## Identifying a candidate with the required band gap among crystals of space group I-42d that contain sulfur

The aim is to find which of 10 crystals of space group I-42d that contain sulfur has a band gap of 3.598 eV, to within 0.060 eV. The band gap is calculated for one candidate at a time with HSE06@PBE in GPAW. Each structure had already been relaxed with PBE, and these calculations were performed on the resulting geometries. Each candidate's mean atomic mass is known beforehand and is given in the table below.

```
candidate  mean atomic mass (u)
InAgS2                     71.7
AgBS2                      45.7
LiGaS2                     35.2
AuBS2                      68.0
SiS2                       30.7
GeS2                       45.6
SnS2                       60.9
La2PbS4                    87.6
LiBS2                      20.5
NaS2                       29.0
```

Earlier results for crystals of space group I-42d that contain sulfur show that those with a higher mean atomic mass mostly have a smaller band gap, and this guides the choice of candidates.

1. SnS2 is taken first, and its band gap is 2.853 eV.
2. The result lies below the target. The next choice, GeS2, has a lower mean atomic mass of 45.6 u and gives 3.593 eV.

With this the search is complete after two runs: this is the crystal required.